# Looking through crystals of space group Pm for a set value of maximum zone-centre phonon frequency without LO shift

Which of these 8 crystals of space group Pm reaches a maximum zone-centre phonon frequency without LO shift of 419 cm⁻¹, within 20 cm⁻¹? We find out by running GFN1-xTB in tblite on one candidate after another. Here are the candidates with their known mean atomic mass:

```json
[
  {"candidate": "Si5GeN8", "mean atomic mass (u)": 23},
  {"candidate": "Al2Ga2SbAs3", "mean atomic mass (u)": 67},
  {"candidate": "AlB7P2N6", "mean atomic mass (u)": 16},
  {"candidate": "AlGa5As3P3", "mean atomic mass (u)": 58},
  {"candidate": "Si5PbN8", "mean atomic mass (u)": 33},
  {"candidate": "Al2Ga2SbP3", "mean atomic mass (u)": 51},
  {"candidate": "Si5SnN8", "mean atomic mass (u)": 27},
  {"candidate": "Al8As5P3", "mean atomic mass (u)": 43}
]
```

Among crystals of space group Pm, a higher mean atomic mass mostly goes with a lower maximum zone-centre phonon frequency without LO shift, according to earlier results. That helps us pick the next candidate.

We begin with AlGa5As3P3, which gives 382 cm⁻¹. Since the result is below the target, we pick Al2Ga2SbP3, with a lower mean atomic mass of 51 u. Result: 397 cm⁻¹. The last two results, joined by a straight line, suggest a mean atomic mass of about 41 u. Nearest among the rest is Al8As5P3 with 43 u, and it comes out at 417 cm⁻¹. This is the crystal we were looking for, found after three runs.